# Which of the crystals of space group Imm2 has the wanted band gap

Target band gap: 2.095 eV, within 0.200 eV. Candidates: 11 crystals of space group Imm2. Calculated one by one, HSE06, the unnamed code. Geometry came from an earlier relaxation with PBEsol, not with the method used here.

Table of candidates with their known mean atomic mass:

```
candidate      mean atomic mass (u)
AlInBAs3                         63
GaIn2P3                          65
Na3LiAgBr2Cl3                    45
HfSiGeSnO8                       44
Zn2SnO3                          50
YSc2In2N5                        48
Sc2GeTe2Se2                      82
Nb2CS                            57
Hf2Ti2TaN5                       70
SiGeSnPbO8                       46
Ga2InN3                          49
```

Earlier results on crystals of space group Imm2: as the mean atomic mass rises, the band gap mostly falls. A higher mean atomic mass usually means a smaller band gap. This guides which candidate to try.

First calculation, Na3LiAgBr2Cl3: 4.348 eV.

The value is too high. With a higher mean atomic mass of 65 u, GaIn2P3 is next and gives 1.738 eV.

From the last two results, a straight line points to a mean atomic mass of about 62 u. Ran AlInBAs3 (63 u): 0.898 eV.

Result for AlInBAs3 went the wrong way. Mean atomic mass alone does not decide it. Continuing. Under target, so lower mean atomic mass next. Candidate Zn2SnO3, mean atomic mass 50 u. Result: 0.559 eV.

Zn2SnO3 moved away from the target, against the rule of thumb. So mean atomic mass is not all that counts. Search continues. Under target, so lower mean atomic mass next. Candidate SiGeSnPbO8, mean atomic mass 46 u. Result: 2.214 eV.

This is the one. We stop here.